The aim here is to find the pressure at which the change in volume per atom of TiOF2 (P4/mmm) reaches -1.320 % within 0.200 %, using LDA calculations in ABINIT. Runs are available at 1.5, 3, 4.5 and 6 GPa and at no other settings, which means the setting in question can only be one of these.

A first calculation at 3 GPa yields -1.902 %.

This is too low, and since one run alone does not show which way to go, a second run is made at 1.5 GPa, giving -0.976 %. No available setting met the tolerance. The target -1.320 % lies between the results for 1.5 GPa and 3 GPa, which are neighbours among the settings, but neither came close enough. The nearer of the two is 1.5 GPa, at -0.976 %, and a straight line between the two results reaches the target at about 2.1 GPa.